Search among crystals of four elements for a chosen maximum zone-centre phonon frequency without LO shift

Which of 13 crystals of four elements has a maximum zone-centre phonon frequency without LO shift of 800 cm⁻¹, within 20 cm⁻¹? The maximum zone-centre phonon frequency without LO shift is calculated for one candidate at a time with r2SCAN in the unnamed code.

The table lists the volume per atom of each candidate, taken from earlier calculations.

| candidate | volume per atom (Å³) |
|---|---|
| Ba3MgNb2O9 (P-3m1) | 13.72 |
| YAl2InO6 (Cm) | 11.29 |
| Ba2MgTeO6 (Fm-3m) | 13.47 |
| Mg2GeSnSe6 (R3) | 23.57 |
| AlCdNO (Pmc2_1) | 12.75 |
| Cd2SiGeO6 (R3) | 10.83 |
| InBSbP (R3m) | 21.91 |
| AlGa3Sb2As2 (Cm) | 25.81 |
| MgCdHg3S5 (Imm2) | 25.18 |
| ThKCuS3 (Cmcm) | 25.11 |
| NbGa2SbO8 (Cm) | 12.41 |
| Zn2CdSeS2 (Cmc2_1) | 22.33 |
| TiTaCN (P3m1) | 10.38 |

Earlier data on crystals of four elements link the volume per atom to the maximum zone-centre phonon frequency without LO shift. A larger volume per atom there mostly means a lower maximum zone-centre phonon frequency without LO shift. This directs the search. The first candidate is AlGa3Sb2As2. Its maximum zone-centre phonon frequency without LO shift comes out at 355 cm⁻¹. This is too low. A crystal with a smaller volume per atom is next: Ba3MgNb2O9, with 13.72 Å³. It gives 786 cm⁻¹. The crystal meets the target. No further candidates are needed.